## Finding the biaxial strain in the (0001) plane that gives Na2BiSbO6 (R3) the wanted mean nearest-neighbour distance

For Na2BiSbO6 (R3), I look for the biaxial strain in the (0001) plane that brings the mean nearest-neighbour distance to 2.113 Å, with a tolerance of 0.001 Å. Each run is a PBE calculation in VASP 6.6.1. The settings at which I am able to carry out runs are -1, -0.5, 0, +0.5 and +1 %.

At -0.5 % the calculation gives 2.104 Å.
My result is too low at this point. Since stretching a crystal usually moves its atoms apart, the next setting should be 0 %. It gives 2.109 Å.
Fitting a straight line through the two latest runs, I estimate +0.40 %. At +0.5 %, the closest setting available, the value is 2.113 Å.
That meets the tolerance, and the search is complete.

To close, I list the runs described above in the table below, kept in the order in which I ran them.

```
strain (%)	mean nearest-neighbour distance (Å)
-0.5	2.104
0	2.109
0.5	2.113
```